This search goes through 14 films with (100) faces that contain ruthenium to find one with a maximum atomic spin moment of 0.698 μB, within 0.050 μB. The maximum atomic spin moment is calculated for one candidate at a time, using PBEsol in the unnamed code.

Earlier calculations give the density of states near the Fermi level for each candidate:

| candidate | crystal structure | film | DOS within 0.2 eV of the Fermi level (states/eV per atom) |
|---|---|---|---|
| In7Tl2Ru3(100) | – | 10 Å, Tl at the surface | 0.74 |
| Th2Co3RuAs4(100) | – | 8 Å, Ru at the surface | 0.64 |
| Al4Co3Ni2Ru3(100) | P2/m | 6.1 Å | 1.15 |
| Co3PdRu3Si3Ge2(100) | – | 14 Å, Pd at the surface | 0.78 |
| CaRuO3(100) | Pnma | 8.3 Å | 0.57 |
| Mn2PtRuP2(100) | Pmn2_1 | 5.4 Å | 0.67 |
| CoRh2Ru(100) | – | 8 Å, Ru at the surface | 1.53 |
| CoCu3Ru(100) | – | 7 Å, Ru at the surface | 0.93 |
| Co3Ru3Si3Ge2Sn(100) | – | 14 Å, Sn at the surface | 0.57 |
| Sr2HfRuO6(100) | I4/m | 8.4 Å | 0.20 |
| Co3Ru3Si3Ge2Pb(100) | – | 14 Å, Pb at the surface | 0.60 |
| Sr2NbRuO6(100) | I4/m | 11.1 Å | 0.32 |
| CoNiRu(100) | P2_1/m | 8.7 Å | 1.58 |
| LiZn2Ru(100) | – | 7 Å, Li at the surface | 0.62 |

For films with (100) faces that contain ruthenium, earlier results suggest that the density of states near the Fermi level and the maximum atomic spin moment tend to rise together: a higher density of states near the Fermi level mostly means a larger maximum atomic spin moment. That guides which candidate to try.

1. The first candidate is Th2Co3RuAs4(100), and its maximum atomic spin moment comes out as 0.275 μB.
2. That is too low, so we pick a crystal with a higher density of states near the Fermi level next: CoCu3Ru(100), whose density of states near the Fermi level is 0.93 states/eV per atom. It gives 1.504 μB.
3. A linear estimate based on the last two results lands at a density of states near the Fermi level of about 0.74 states/eV per atom. The nearest remaining candidate, In7Tl2Ru3(100) (0.74 states/eV per atom), gives 0.447 μB.
4. A linear estimate from the last two results points to a density of states near the Fermi level of roughly 0.79 states/eV per atom. The closest remaining candidate is Co3PdRu3Si3Ge2(100), at 0.78 states/eV per atom, which gives 1.155 μB.

After four runs, the search ends without a hit. The results and the search rule point to a density of states near the Fermi level between 0.74 states/eV per atom and 0.78 states/eV per atom for the crystal we are after, and no candidate left on the list sits there. Closest result: In7Tl2Ru3(100), with 0.447 μB.